## Mean nearest-neighbour distance of Ge4TeSeS2 (I-4m2) as a function of pressure

Target: a mean nearest-neighbour distance of 2.6722 Å (within 0.0050 Å) for Ge4TeSeS2 (I-4m2). The pressure is varied and each setting is calculated with PBE in GPAW. The entries for this crystal cover 0, 2, 4 and 8 GPa and no other settings.

A first calculation at 0 GPa yields 2.7199 Å.

The value so far is too high. Since pressure usually brings the atoms closer together, the next run uses 2 GPa, which gives 2.6937 Å.

A linear estimate through the last two points gives about 3.6 GPa, so the next run is at 4 GPa. It yields 2.6696 Å.

This satisfies the tolerance. No more settings are tried.